Question: at which pressure does SrF2 (fluorite) reach a minimum direct gap of 7.32 eV, to within 0.03 eV? The answer comes from PBE calculations run in Elk 10.4.9. The available runs cover 0, 2, 4, 6 and 8 GPa, and nothing in between or beyond.

At 0 GPa, the first result is 6.89 eV. At the end of the range, the first run gave a value that is too low. That leaves settings on one side only. Next is 2 GPa, which gives 7.04 eV.

A straight line through the last two runs reaches the target at about 5.7 GPa. The nearest available setting is 6 GPa, which gives 7.31 eV. That counts as a match for the target, and the search ends here after three runs.

Below is every run from this entry, sorted by when it was made.

\begin{tabular}{lr}
\hline
pressure (GPa) & minimum direct gap (eV) \\
\hline
0 & 6.89 \\
2 & 7.04 \\
6 & 7.31 \\
\hline
\end{tabular}